**Cu2Te (antifluorite) and pressure: a step-by-step search for a wanted mean nearest-neighbour distance**

The task is to find the pressure at which Cu2Te (antifluorite) has a mean nearest-neighbour distance of 2.5849 Å, give or take 0.0040 Å. We use PBE in GPAW and try one setting after another. Only 0, 3, 6 and 9 GPa are available as settings for the runs, and any answer must be chosen from among them.

To get started, we calculate at 0 GPa and obtain 2.6736 Å. Because the current value is too high, we need to push it the other way. Here a basic physical fact helps: pressure usually brings the atoms closer together. Following it, we choose 3 GPa and obtain 2.6394 Å.

A straight line through the last two runs reaches the target at about 7.8 GPa. The nearest setting available is 9 GPa, and it gives 2.5864 Å. The result lies within the tolerance, which means the search is finished. Reaching 2.5849 Å took three runs.

It helps to see the runs side by side, so the table that follows collects them in the order we ran them.

| pressure (GPa) | mean nearest-neighbour distance (Å) |
|---|---|
| 0 | 2.6736 |
| 3 | 2.6394 |
| 9 | 2.5864 |